Among 13 crystals of space group Pm, I looked for one with a volume per atom of 8.067 Å³, within 0.700 Å³, calculating one at a time with MACE-MPA-0 in MACE.

The mean atomic mass was already known for every candidate, as listed below.

\begin{tabular}{lr}
\hline
candidate & mean atomic mass (u) \\
\hline
Si5Ge5Pb2 & 76.5 \\
Ni3Pd2PtSi3 & 74.3 \\
Nb3MoSi4 & 60.9 \\
Al2In2SbP3 & 62.3 \\
SrHfZnCd3Sb4 & 115.6 \\
Ta4CoNi3Si4 & 89.3 \\
Bi3As5Te6 & 126.2 \\
TiSnPb2O6 & 67.7 \\
Sc2Al3B3N8 & 19.7 \\
TiTa2NbV2C4 & 65.3 \\
Ge2TeSe & 88.0 \\
CoNi2IrGe4 & 82.4 \\
MnCo2NiB4 & 34.3 \\
\hline
\end{tabular}

To choose, I relied on what earlier results show for crystals of space group Pm: where the mean atomic mass is higher, the volume per atom is mostly larger too. First up was TiSnPb2O6, with a result of 13.728 Å³. That is too high, so the next candidate needed a lower mean atomic mass: MnCo2NiB4, with 34.3 u. It gave 7.894 Å³. Since this is within the tolerance, this crystal is the answer, found after two runs.